Target density: a search over crystals that contain lithium

Among 11 crystals that contain lithium, which reaches a density of 2.1 g/cm³ to within 0.2 g/cm³? Calculations with Quantum ESPRESSO at the PBEsol level, one crystal at a time, decide it.

The mean atomic mass is already known for all candidates:

| candidate | mean atomic mass (u) |
|---|---|
| LiAgTe (half-Heusler) | 81 |
| LiInPtPb (F-43m) | 131 |
| Li2AlGaTe4 (I-4) | 78 |
| LiZn3SbO6 (R-3c) | 38 |
| KLi3 (Fm-3m) | 15 |
| Na3Li5O4 (P-43m) | 14 |
| LiCoO2 (P4/mmm) | 24 |
| Li3N (P6/mmm) | 9 |
| Li2Zn2AsP (P-4m2) | 42 |
| Li2FeO2 (P-3m1) | 20 |
| CsLiAu2Cl6 (I-4m2) | 75 |

Earlier results show that, for crystals that contain lithium, the density is mostly higher when the mean atomic mass is higher. This guides which candidate comes next.

For Li3N, the first candidate, the result is 1.3 g/cm³. Below the target, hence Li2FeO2 next, whose mean atomic mass of 20 u is higher. Result: 4.0 g/cm³. By a straight line through the last two results, the target lies at a mean atomic mass of about 12 u. The closest remaining crystal, Na3Li5O4 (14 u), gives 2.2 g/cm³. The target, 2.1 g/cm³, is met within tolerance, so the search ends with this crystal after three runs.